Which of 12 crystals that contain magnesium has a band gap of 3.257 eV, within 0.200 eV? Calculations with PBE in CP2K, one candidate at a time, can find out. The structures themselves come from an earlier relaxation with PBEsol.

The mean atomic mass of every candidate is already known and is listed below.

| candidate | structure | mean atomic mass (u) |
|---|---|---|
| BaMgS2 | P4/mmm | 56.4 |
| SrMgMn2O5 | Pmmm | 33.5 |
| MgAl2Cu | Cmcm | 35.5 |
| Sr3MgFe2O6 | P4/mmm | 41.2 |
| MgZnSi2O6 | R3 | 24.2 |
| LiMgGa2Ge2 | P3m1 | 52.7 |
| Mg5Zn2O7 | R-3m | 26.0 |
| MgZn3O4 | Pm-3m | 35.6 |
| MgGa6Ir6 | P6/mmm | 122.8 |
| Mg2CdSnO4 | P4/mmm | 43.0 |
| MgSiO3 | R-3 | 20.1 |
| Mg4SiGe2SnO12 | P1 | 29.1 |

Previous results offer a hint for crystals that contain magnesium: where the mean atomic mass is higher, the band gap is mostly smaller.

A calculation for LiMgGa2Ge2 opens the search and yields 0.000 eV. To bring the value up, a crystal with a lower mean atomic mass is chosen: MgSiO3, at 20.1 u. It gives 6.101 eV. Joining the last two results with a straight line points to a mean atomic mass of roughly 35.3 u. That makes MgAl2Cu, with 35.5 u, the next choice. It returns 0.000 eV. Going by a straight line through the last two results, the target should sit at a mean atomic mass of about 27.3 u. Next comes Mg5Zn2O7 (26.0 u), giving 3.021 eV. The last two points suggest, along a straight line, a mean atomic mass near 25.3 u. Among those left, MgZnSi2O6 is closest at 24.2 u, and its result is 4.644 eV. In the end, no crystal turned up. Between 24.2 u and 26.0 u is where the mean atomic mass of the sought crystal ought to fall, according to both the rule behind the search and the values obtained so far, but every candidate not yet tried lies outside that band. The best near miss was Mg5Zn2O7, at 3.021 eV.